For Cs2S3 (Cmc2_1), the share of S replaced by As giving a gap between filled and empty levels of 1.3 eV within 0.1 eV is sought through PBEsol calculations in GPAW 26.7.0. Runs are available at 0, 5.56, 8.33 and 16.67 % and at no intermediate values.

We start at 5.56 % and obtain 0.6 eV.

The value falls short of the target. Since a single run gives no direction, we try 0 % next, obtaining 1.3 eV. The search ends at 0 % with 1.3 eV, after two runs.